Locating the share of Mg replaced by Be at which MgSe (zinc blende) attains a given density

The aim here is to find the share of Mg replaced by Be for which MgSe (zinc blende) has a density of 4.0 g/cm³, within 0.1 g/cm³, using PBEsol calculations in VASP 6.6.1. Runs are limited to 0, 25, 50, 75 and 100 %, and no intermediate settings are available.

Starting at 100 %, we obtain 4.3 g/cm³. A value that is too high at the outermost setting leaves only one direction for the search. The next run therefore used 75 %, and the value obtained was 4.0 g/cm³. The deviation from the target is now within the tolerance. In all, two runs were made.